Sought is a crystal among 11 crystals of three elements whose band gap is 1.741 eV (within 0.100 eV). Candidates are calculated one after the other with LDA, using FLEUR MaX-R8.1. Prior to these calculations, the structures were relaxed with HSE06.

The candidates are listed with their known mean atomic mass.

```
candidate                  mean atomic mass (u)
CaSiO3 (cubic perovskite)                 23.23
TiZnO3 (R3c)                              32.25
AlAgS2 (I-42d)                            49.74
CdGeP2 (I-42d)                            61.75
SrSnO3 (cubic perovskite)                 50.87
Cd2SnO4 (Pbam)                            58.22
GeSiC2 (P-4m2)                            31.18
InCuTe2 (I-42d)                          108.39
BaPb3O4 (I4mm)                           102.87
InSbF6 (R-3)                              43.82
CdSnO3 (R3c)                              55.82
```

Earlier results for crystals of three elements show that those with a higher mean atomic mass mostly have a smaller band gap. This was used to guide the choice of candidates. CaSiO3 is calculated first, and its band gap comes out as 3.897 eV. Too high a value is found, so the search moves to a higher mean atomic mass. For CdGeP2, with 61.75 u, 0.622 eV is obtained. The linear estimate from the last two results is a mean atomic mass of about 48.59 u. The remaining candidate nearest to that is AlAgS2, at 49.74 u, and it gave 1.733 eV. The search is complete at this point. The crystal sought is this one, found after three runs.